# Searching crystals of space group P-6 for a chosen maximum zone-centre phonon frequency without LO shift

One by one, 11 crystals of space group P-6 are calculated with PBEsol in the unnamed code, with the goal of finding a maximum zone-centre phonon frequency without LO shift of 390.03 cm⁻¹ within 20.00 cm⁻¹.

As a starting point, the following table gives the mean nearest-neighbour distance of each candidate, taken from earlier calculations.

| candidate | mean nearest-neighbour distance (Å) |
|---|---|
| Ca3Ag3As2P | 2.7524 |
| Ca3Ag3Sb2P | 2.8157 |
| TaVMoP3 | 2.4152 |
| Ta2MoN3 | 2.0595 |
| TaMoC2 | 2.1033 |
| TaMoN2 | 2.0523 |
| Si3Ge3N8 | 1.7658 |
| TaVN2 | 1.9728 |
| Ca3Ag3Bi2P | 2.8256 |
| Pt6SiGe2 | 2.4617 |
| Ta2NbN3 | 2.0726 |

Earlier results give a useful pointer here: among crystals of space group P-6, those with a larger mean nearest-neighbour distance tend, in most cases, to have a lower maximum zone-centre phonon frequency without LO shift.

For TaMoN2, the first candidate, the calculated maximum zone-centre phonon frequency without LO shift is 688.98 cm⁻¹. Since the value is too high, we move to a crystal with a larger mean nearest-neighbour distance, namely TaVMoP3 at 2.4152 Å. Its result is 403.36 cm⁻¹. That crystal meets the target within the tolerance, so the search concludes here, having taken two runs.